Determination of the biaxial strain in the (001) plane at which ZnSnAs2 (I-42d) attains a specified strain normal to the plane

The biaxial strain in the (001) plane at which the strain normal to the plane of ZnSnAs2 (I-42d) reaches -0.451 %, within 0.090 %, is sought. It is determined by calculations with HSE06 in the unnamed plane-wave code. Runs are limited to the following settings: -1, -0.5, +0.5 and +1 %.

Starting at +1 %, the calculation yields -0.934 %.

The current value being too low, the next setting is taken on the side indicated by the fact that a crystal that is stretched in a plane usually gets thinner across it. At +0.5 %, -0.455 % is found. The target of -0.451 % is thus reached within the tolerance, and the search ends here.